**Search over biaxial strain in the (110) plane for a target mean nearest-neighbour distance in TiN (rock salt)**

Task for TiN (rock salt): tune the biaxial strain in the (110) plane until the mean nearest-neighbour distance hits 2.063 Å, within 0.002 Å. All runs use GFN1-xTB in tblite 0.8.0. The only settings we can calculate are -1.5, -0.75, 0, +0.75 and +1.5 %.

We start at 0 % and get 2.094 Å.

We know that stretching a crystal usually moves its atoms apart. With the value too high, the next setting is -0.75 %, and it returns 2.079 Å.

The linear estimate from the last two runs points to -1.55 %. We run at -1.5 %, the closest setting we have, and get 2.063 Å.

The result falls within the tolerance, and the search ends.